We want a crystal with a Grüneisen parameter of 1.534, give or take 0.020, from a set of 9 crystals of space group Pm-3m that contain oxygen. Each candidate gets its own PBEsol calculation in VASP.

For reference, the table below gives the formation energy of the candidates, taken from earlier calculations.

| candidate | formation energy (eV/atom) |
|---|---|
| Ca3CdO4 | -2.585 |
| Sr3CaO4 | -2.856 |
| K3IO | -1.335 |
| SrCa3O4 | -2.968 |
| Sc3GaO | -1.625 |
| Li3AuO | -1.190 |
| BaSr3O4 | -2.748 |
| Sr3PbO | -1.530 |
| Mg3CdO4 | -2.263 |

For crystals of space group Pm-3m that contain oxygen, the formation energy and the Grüneisen parameter have mostly moved in opposite directions in earlier results. So we pick candidates with that in mind.

The first candidate is Sc3GaO. Its Grüneisen parameter comes out at 1.564.

Since the result is too high, we turn to Sr3PbO, which has a higher formation energy (-1.530 eV/atom). It gives 1.530.

That matches 1.534 within the tolerance, so this is our crystal.